Adjustment of pressure for a prescribed mean nearest-neighbour distance of TaNb3N4 (R-3m)

Sought: the pressure that gives TaNb3N4 (R-3m) a mean nearest-neighbour distance of 2.1831 Å, within 0.0009 Å. All runs were made with PET-MAD-S 1.6 in UPET. No settings other than 0, 2.5, 5 and 7.5 GPa were considered in the calculations.

A first run is made at 0 GPa. It gives 2.1961 Å. The next run used 2.5 GPa, which gave 2.1896 Å. This setting was chosen on the side indicated by physics, since pressure usually brings the atoms closer together and the preceding value was too high.

A linear estimate through the last two results gives about 5.0 GPa. The closest available setting, 5 GPa, is used next and yields 2.1832 Å. The deviation from the target is within the tolerance. The search was therefore closed.